**Adjustment of biaxial strain in the (010) plane toward a set band gap for Nb2O5 (Pbam)**

The band gap of Nb2O5 (Pbam) was to be brought to 2.36 eV, within 0.01 eV, by choosing the biaxial strain in the (010) plane. Each run used PBE in VASP. Runs were possible only at -0.75, 0, +0.75 and +1.5 %.

Run 1 was made at 0 % and gave 2.48 eV.

Since the result was too high and the direction was not yet known, a run at +0.75 % was added. It returned 2.42 eV.

A linear estimate from the last two runs put the target near +1.50 %. The run at +1.5 %, the closest setting available, gave 2.36 eV.

This was close enough to 2.36 eV to end the search. In total it took three runs.